Density among crystals that contain antimony

Given 10 crystals that contain antimony, we look for one whose density equals 6.341 g/cm³ within 0.100 g/cm³, calculating candidates one by one with PBE+D3(BJ) in VASP. Known values of the mean atomic mass for the candidates are as follows.

| candidate | structure | mean atomic mass (u) |
|---|---|---|
| BiSbTe3 | R3m | 142.71 |
| BiSb3Te3Se3 | R3m | 119.40 |
| VSbSe4 | P-6m2 | 81.43 |
| Bi2Sb6Te6SeS5 | Pm | 107.67 |
| Bi3SbTe6 | Pm | 151.43 |
| LiMgSb | P4/nmm | 51.00 |
| SbAsTe2S | C2/m | 96.79 |
| Sb2TeSe2 | R3m | 105.81 |
| SiGeSb2Cl2 | Pmm2 | 69.19 |
| SbTe | P-3m1 | 124.68 |

Among crystals that contain antimony, a higher mean atomic mass mostly goes with a higher density, according to earlier results. The search uses this rule. A first calculation, for SbAsTe2S, yields a density of 5.980 g/cm³. The result falls short of the target. We therefore choose Sb2TeSe2, whose mean atomic mass is higher (105.81 u), and obtain 6.303 g/cm³. The result meets the target of 6.341 g/cm³, so this is the crystal that was looked for.